We seek the pressure at which Li2TaNbO6 (P4/m) has a lattice parameter c of 3.904 Å, to within 0.002 Å. The lattice parameter c is calculated with PBEsol using VASP 6.6.1. Consider only 0, 2, 4, 6 and 8 GPa, since runs at any other setting are not possible here.

Start with 0 GPa. The result is 3.914 Å. The value so far is too high. Since pressure usually shortens the lattice parameters, the next setting is 4 GPa. It gives 3.893 Å.

The line through the two most recent results meets the target at roughly 1.9 GPa. Rounded to an available setting, this is 2 GPa, giving 3.903 Å. The value is accepted. In total, three runs were made.